### How the volume per atom of AlGa2InO6 (R3) depends on biaxial strain in the (0001) plane

I ran PBE in Quantum ESPRESSO 7.5 to find the biaxial strain in the (0001) plane at which AlGa2InO6 (R3) reaches a volume per atom of 10.26 Å³. The tolerance was 0.01 Å³. Any run would have to use one of -1.5, -1, -0.5 and 0 %.

At 0 %, the first result is 10.39 Å³.

The current value is too high. The relevant fact here is that stretching a crystal usually gives it more volume. Following it, the next setting is -1 %. That run gives 10.26 Å³. That is within the tolerance, so the search stops here.